## Picking from crystals of space group Pmm2 that contain antimony the crystal closest to a target longitudinal speed of sound

Target: a longitudinal speed of sound of 4.23 km/s, give or take 0.08 km/s. Candidates: 12 crystals of space group Pmm2 that contain antimony. Method: PBEsol in VASP 6.6.1, one crystal per run.

The table lists the mean nearest-neighbour distance of every candidate, taken from earlier calculations.

| candidate | mean nearest-neighbour distance (Å) |
|---|---|
| B4SbAsP2 | 2.02 |
| Ga3InSbAs2P | 2.45 |
| Al4SbAs3 | 2.49 |
| GaB3SbAs3 | 2.17 |
| Al8SbAs7 | 2.47 |
| In4BiSbP2 | 2.66 |
| Al3GaSbAs3 | 2.49 |
| Ga4SbAsP2 | 2.42 |
| Al2GaInSb2As2 | 2.55 |
| Al6Sb3As2P | 2.50 |
| Al4Sb3P | 2.53 |
| Al2In2Sb3As | 2.65 |

Earlier results for crystals of space group Pmm2 that contain antimony show that those with a larger mean nearest-neighbour distance mostly have a lower longitudinal speed of sound. That guides the choice here.

We start with Al6Sb3As2P, which gives 5.31 km/s. Since that is too high, we pick a crystal with a larger mean nearest-neighbour distance, namely In4BiSbP2 at 2.66 Å. It gives 3.66 km/s. A linear estimate puts the required mean nearest-neighbour distance at about 2.60 Å. Among the remaining crystals Al2In2Sb3As, at 2.65 Å, is nearest. Its result is 4.14 km/s. The value falls short. A smaller mean nearest-neighbour distance should help, so Al2GaInSb2As2, at 2.55 Å. It gives 4.50 km/s. So this is where the search stops. Going by the results so far and the rule we used to pick candidates, the crystal we want should have a mean nearest-neighbour distance between 2.55 Å and 2.65 Å. None of the untried candidates falls in that range. The closest we got was Al2In2Sb3As's, at 4.14 km/s.